Target in-plane stress for NiWO4 (P2/c): a search over biaxial strain in the (001) plane

The aim of this search is to find the biaxial strain in the (001) plane at which the in-plane stress of NiWO4 (P2/c) reaches 1.94 GPa, within 0.50 GPa. Each setting is checked by a calculation with r2SCAN in VASP. Runs are possible only at the following settings: -1.5, -0.75, +0.75 and +1.5 %.

A first calculation at -0.75 % yields -2.30 GPa. The latest result is too low. The next setting is taken from the side indicated by the fact that more stretching needs more tensile stress, so the search proceeds to +0.75 %, where the value is 2.19 GPa. The result is within the tolerance, so the workflow accepts it and stops the search.